**Selection from crystals of space group P4/mmm by longitudinal speed of sound**

It was to be found which of 13 crystals of space group P4/mmm reaches a longitudinal speed of sound of 5.8 km/s, within 0.1 km/s. For this, the candidates were calculated one at a time with CHGNet 0.3.0, using the chgnet package.

Listed below is the mean nearest-neighbour distance of each candidate, taken from earlier calculations.

\begin{tabular}{lr}
\hline
candidate & mean nearest-neighbour distance (Å) \\
\hline
VPbNO2 & 2.10 \\
La2AlRuO6 & 2.07 \\
SrCoCO2 & 2.05 \\
BaCoCO2 & 2.14 \\
Sr3HfSn2O9 & 2.23 \\
PbSbNO2 & 2.22 \\
AuPt & 2.80 \\
CuAu & 2.71 \\
Sr3HfNb2O9 & 2.21 \\
MnCuO2 & 2.09 \\
CaCoCO2 & 2.00 \\
ZnSnPF & 2.37 \\
La2ScAlO6 & 2.09 \\
\hline
\end{tabular}

For crystals of space group P4/mmm, a larger mean nearest-neighbour distance has been found in earlier results to go mostly with a lower longitudinal speed of sound. The choice was guided by this.

1. First, PbSbNO2 was calculated, with a result of 5.2 km/s.
2. To bring the result up, MnCuO2 was taken next, as its mean nearest-neighbour distance of 2.09 Å is smaller. It gave 5.6 km/s.
3. A straight line through the last two results puts the target at a mean nearest-neighbour distance of about 2.02 Å. Of the candidates left, CaCoCO2 comes nearest (2.00 Å), and it gave 6.9 km/s.
4. The result exceeded the target, and La2AlRuO6, whose mean nearest-neighbour distance was 2.07 Å, was chosen for its larger mean nearest-neighbour distance. It gave 5.9 km/s.

The target of 5.8 km/s is met within the tolerance, so this crystal is the one that was sought.